## Search among crystals that contain gold for a specified longitudinal speed of sound

A crystal with a longitudinal speed of sound of 3.66 km/s, within a tolerance of 0.05 km/s, is sought among 12 crystals that contain gold. Calculations are performed one crystal at a time, with HSE06 in the unnamed code. The candidates and their previously known mean atomic masses are as follows.

```json
[
  {"candidate": "AuSn", "structure": "NiAs type", "mean atomic mass (u)": 157.8},
  {"candidate": "Zn2AlAuTe4", "structure": "I-42m", "mean atomic mass (u)": 108.1},
  {"candidate": "Au3N", "structure": "ReO3 type", "mean atomic mass (u)": 151.2},
  {"candidate": "SrCuAuGe2", "structure": "I-4m2", "mean atomic mass (u)": 98.7},
  {"candidate": "InNi2Au", "structure": "P4/mmm", "mean atomic mass (u)": 107.3},
  {"candidate": "Au4W", "structure": "I4/m", "mean atomic mass (u)": 194.3},
  {"candidate": "AuPb", "structure": "NiAs type", "mean atomic mass (u)": 202.1},
  {"candidate": "NbAu3", "structure": "P4/mmm", "mean atomic mass (u)": 171.0},
  {"candidate": "AuSi", "structure": "NiAs type", "mean atomic mass (u)": 112.5},
  {"candidate": "Ca2AuBrO2", "structure": "R-3m", "mean atomic mass (u)": 64.8},
  {"candidate": "ScAuO2", "structure": "R-3m", "mean atomic mass (u)": 68.5},
  {"candidate": "BaAuSi2Ge", "structure": "I4mm", "mean atomic mass (u)": 92.6}
]
```

Earlier results for crystals that contain gold show that those with a higher mean atomic mass mostly have a lower longitudinal speed of sound. This is used to guide the choice of candidates.

The search begins with InNi2Au, giving 4.43 km/s. To bring the value down, the search moved to a higher mean atomic mass: AuSn, with 157.8 u, gave 3.13 km/s. Joining the last two results by a straight line, the target corresponds to a mean atomic mass of approximately 137.2 u. The calculation for Au3N, the nearest remaining candidate at 151.2 u, gave 3.37 km/s. To bring the value up, the next pick had a lower mean atomic mass. It was AuSi, whose mean atomic mass was 112.5 u, and the result was 3.66 km/s. This crystal reproduces 3.66 km/s within the tolerance and is therefore the one that was looked for.